We want to know the share of V replaced by Nb at which V (bcc) has a volume per atom of 16.93 Å³, to within 0.20 Å³. The runs below were done with PBE in VASP. Calculations are available only at the following settings: 0, 25, 50, 75 and 100 %.

The first run, at 50 %, gives 15.84 Å³. Too low. Since one point says nothing about the direction, we make a second run at 25 %, which gives 14.66 Å³. Drawing a straight line through the last two results, we expect the target at about 73 %. The run at 75 %, the nearest setting we can use, gives 17.00 Å³. With this result the target of 16.93 Å³ is met, and the search ends.